Which of 15 crystals that contain bismuth has a band gap of 1.49 eV, within 0.09 eV? The band gap is calculated for one candidate at a time with LDA in GPAW 26.7.0. The crystal structures had been relaxed beforehand with PBEsol.

For all candidates, the mean atomic mass is known beforehand:

| candidate | mean atomic mass (u) |
|---|---|
| Sr2TaBiO6 (C2/m) | 66 |
| CuBiTeO (P4/nmm) | 104 |
| AlBiO3 (R32) | 57 |
| AuBiP2O7 (C2) | 53 |
| Al3BiAs2 (Imm2) | 73 |
| ScBiO3 (P4mm) | 60 |
| PdPtBiSb (P3m1) | 158 |
| CaZrPd4Bi2 (R-3m) | 122 |
| Bi3Sb (Pm) | 187 |
| HfCoBi (half-Heusler) | 149 |
| Cs2AgBiCl6 (Fm-3m) | 80 |
| CoBiO3 (R3c) | 63 |
| CdBiS2Cl (Pnma) | 84 |
| Na6BiSbO8 (P2) | 37 |
| Ca2TaBiO6 (P2_1/c) | 57 |

Trend from earlier results, limited to crystals that contain bismuth: higher mean atomic mass, mostly smaller band gap. Candidates are picked accordingly.

For AuBiP2O7, the first candidate, the band gap comes out as 3.15 eV.

To bring the value down, CuBiTeO is taken next, with a higher mean atomic mass of 104 u. It gives 0.00 eV.

The straight line through the last two results reaches the target at a mean atomic mass of about 80 u, and Cs2AgBiCl6 (80 u) is closest among those left. It gives 1.49 eV.

The target value 1.49 eV is met by this crystal, and the search stops.